**The biaxial strain in the (110) plane at which Si (diamond) reaches a chosen strain normal to the plane**

The task was to determine the biaxial strain in the (110) plane that brings the strain normal to the plane of Si (diamond) to −1.5 % within 0.2 %. I used SCC-DFTB in DFTB+ for this. Please keep in mind that the runs are restricted to -3, -1.5, +1.5 and +3 %.

The calculation at +1.5 %, the first of the series, gave −0.8 %. With the result too high, I relied on the fact that a crystal that is stretched in a plane usually gets thinner across it. That points towards +3 %, which gave −1.5 %. As this is within the tolerance, no further runs were needed. The search took two runs in total.